## The mean nearest-neighbour distance of CsLiZnF4 (P4/mmm) as a function of pressure

We searched for the pressure that brought the mean nearest-neighbour distance of CsLiZnF4 (P4/mmm) to 2.1285 Å, to within 0.0040 Å, using PBE+D3 calculations in SIESTA 5.4.2. Only a fixed set of settings was available for the simulations: 0, 2, 4, 6 and 8 GPa.

Starting at 4 GPa, the calculation returned 2.1431 Å.

The value so far was too high. Since pressure usually brings the atoms closer together, the next run used 8 GPa, which gave 2.1121 Å.

Drawing a straight line through the two latest results suggested about 5.9 GPa. The nearest setting, 6 GPa, gave 2.1260 Å.

With that, the target of 2.1285 Å was met, and the search stopped.

Each run mentioned above is listed here in the order in which it was done.

| pressure (GPa) | mean nearest-neighbour distance (Å) |
|---|---|
| 4 | 2.1431 |
| 8 | 2.1121 |
| 6 | 2.1260 |